At what share of Al replaced by Si does the volume per atom of Al5CoNi4 (Cmmm) reach 11.440 Å³, to within 0.080 Å³? We answer this with calculations using PBEsol in VASP. We are restricted to the settings 0, 40, 60, 80 and 100 %, since runs are possible at these and at no others.

A first calculation at 80 % yields 10.977 Å³. Since the result is too low and its trend is not yet known, a second calculation is carried out at 40 %, giving 11.246 Å³. A straight line through the last two runs reaches the target at about 11 %. The nearest available setting is 0 %, which gives 11.640 Å³. The search therefore ends without a setting that satisfies the tolerance. Settings 0 % and 40 % are neighbours and their results bracket 11.440 Å³, yet both miss it by too much. The best we can offer is 40 %, with 11.246 Å³, and a linear estimate puts the target at about 20 %.